## Tuning the mean nearest-neighbour distance of RbF (rock salt) by thickness of a film with (001) faces

This memo records a search for the thickness of a film with (001) faces at which RbF (rock salt) reaches a mean nearest-neighbour distance of 2.7960 Å, give or take 0.0010 Å. All runs use SevenNet-0+D3(BJ) in SevenNet. Only the following settings can be run: 5.7, 11.5, 17.2 and 23 Å.

At 17.2 Å the result is 2.8140 Å. Too high. A single run gives no direction, so I added a run at 11.5 Å and got 2.8047 Å. Since the change went the right way but fell short, the next setting is 5.7 Å, further along. Result: 2.7956 Å. The result is within tolerance of the target, so no further runs are needed. Total: three runs.

I list the runs here in the sequence in which I carried them out.

| thickness (Å) | mean nearest-neighbour distance (Å) |
|---|---|
| 17.2 | 2.8140 |
| 11.5 | 2.8047 |
| 5.7 | 2.7956 |